**Finding the biaxial strain in the (0001) plane that gives Ga5As4P (R3m) a target minimum direct gap**

Which biaxial strain in the (0001) plane brings the minimum direct gap of Ga5As4P (R3m) to 0.99 eV, within 0.01 eV? Calculations with r2SCAN in VASP can answer this. Please keep in mind that only 0, +0.5, +1 and +1.5 % can be computed. Intermediate settings are not accessible.

At +0.5 %, the calculation gives 1.08 eV. The value is above the target. Since one point does not indicate the direction, I tried +1.5 % next, which gave 0.89 eV. A straight line through the last two runs reaches the target at about +0.97 %. The nearest available setting is +1 %, which gave 0.99 eV. This meets the target within the tolerance. The search is complete after three runs.